Calculations with MACE-MPA-0 (MACE) were run on one candidate after the other to find which of 10 crystals that contain chromium has a formation energy of 0.33 eV/atom, with a tolerance of 0.05 eV/atom. From earlier calculations, the mean nearest-neighbour distance is already known for every candidate. These values are collected below.

```
candidate,structure,mean nearest-neighbour distance (Å)
CrSn2,P6_422,2.9708
CrAl2N3,Pmmn,2.0180
TiCrCuS4,Ima2,2.3114
Cr6CdGe,Pm-3,2.2512
CrAlNi6,P4/mmm,2.4863
Cr2WSi6,C222,2.4617
CrMoN2,P-3m1,2.0866
TaCrN2,Pmm2,2.1204
Cr3B4,Immm,1.9193
Cr3W4,C2/m,2.6100
```

In earlier results for crystals that contain chromium, a larger mean nearest-neighbour distance usually came with a higher formation energy. Candidates were selected with this in mind.

Calculation starts with TaCrN2, which gives -0.69 eV/atom.

Since the value is below the target, the next choice is CrSn2, whose mean nearest-neighbour distance is larger at 2.9708 Å. The result is 0.33 eV/atom.

This matches 0.33 eV/atom within the tolerance, and the search ends with this crystal.